**A target Debye temperature among crystals that contain antimony**

The search looks among 12 crystals that contain antimony for one with a Debye temperature of 132 K, within 7 K. Each candidate is calculated in turn with PBEsol in VASP 6.6.1.

The mean nearest-neighbour distance of every candidate is known from earlier calculations. It is listed in the following table.

```
candidate              mean nearest-neighbour distance (Å)
Al3GaSb3As (R3m)                                      2.56
LiSbS2 (R-3m)                                         2.69
AlGa2InSb3P (Pm)                                      2.54
Al2GaSbP2 (Imm2)                                      2.43
Mg4Cu4Sn3Sb (P-43m)                                   2.66
Mg2Sb (I4/mmm)                                        2.94
CsCdSb (P4/nmm)                                       3.22
Rb2LuYMg8Sb8 (C2/m)                                   2.91
CdSiSb2 (I-42d)                                       2.64
AlIn2Sb3 (P3m1)                                       2.74
MgSiSbAs (I2_12_12_1)                                 2.50
PbSbAsO6 (P312)                                       1.96
```

The search was guided by earlier results for crystals that contain antimony. In these, the Debye temperature is mostly lower where the mean nearest-neighbour distance is larger.

The search starts with Al3GaSb3As. The result is 291 K. This is too high. A crystal with a larger mean nearest-neighbour distance is next. This is Mg2Sb, with a mean nearest-neighbour distance of 2.94 Å. It gives 229 K. This exceeds the target. CsCdSb is chosen next, since its mean nearest-neighbour distance of 3.22 Å is larger. The result is 136 K. The crystal meets the condition. The search took three runs.